Workflow record: density of VWC2 (Pmm2) controlled by biaxial strain in the (100) plane

For VWC2 (Pmm2), the biaxial strain in the (100) plane was sought at which the density equalled 11.38 g/cm³ to within 0.02 g/cm³. The runs used vdW-DF-C09 in SIESTA. Calculations could be carried out only at -2.25, -1.5, -0.75 and 0 %.

At 0 %, the first run gave 10.97 g/cm³. Because stretching a crystal usually lowers its density, a result that was too low indicated which side to search next. The workflow ran -0.75 % and obtained 11.10 g/cm³.

From the last two runs, a linear estimate placed the target near -2.37 %. The nearest available setting, -2.25 %, gave 11.37 g/cm³. This value was accepted as within the tolerance, which ended the search.